At which biaxial strain in the (10-10) plane does the band gap of MgCdTeS (R3m) come to 1.74 eV, within 0.02 eV? Calculations with GLLB-SC in GPAW answer the question. All structures use geometries that PBE relaxed beforehand. For this question, the data set offers runs at 0, +1, +2 and +3 % and nowhere else.

Starting at 0 %, the calculation gives 2.02 eV. A value that is too high at the outermost setting leaves only one direction open. The search therefore tries +1 % next and obtains 1.87 eV.

The last two runs, joined by a straight line, point to about +1.9 %. The closest available setting, +2 %, gives 1.73 eV. That matches the target of 1.74 eV within the tolerance, and the search ends after three runs.